**A screen of sheets that contain selenium for a chosen minimum direct gap**

Target: a minimum direct gap of 1.213 eV, within 0.050 eV, from a pool of 11 sheets that contain selenium. Each run covers one candidate, using PBEsol in Quantum ESPRESSO 7.5. Earlier calculations give the mean nearest-neighbour distance of each candidate, listed below.

```
candidate   mean nearest-neighbour distance (Å)
ZrSn2Se3S3                                 2.58
ZrTeSe                                     2.74
Sn2Se3S                                    2.65
GaSb3Te5Se                                 2.83
VReSe4                                     2.46
TiSeS                                      2.44
Pt2SeS3                                    2.39
BiSbSe3                                    2.80
Sn4Se3S5                                   2.60
In2SeS                                     2.58
GeBi2Te3Se                                 2.95
```

For sheets that contain selenium, earlier results mostly pair a larger mean nearest-neighbour distance with a smaller minimum direct gap. Candidates are picked with this in mind.

1. First up is Sn4Se3S5: 0.965 eV.
2. Since the result falls short, the next pick has a smaller mean nearest-neighbour distance: VReSe4 at 2.46 Å, yielding 1.187 eV.

The search is therefore over: this crystal meets 1.213 eV.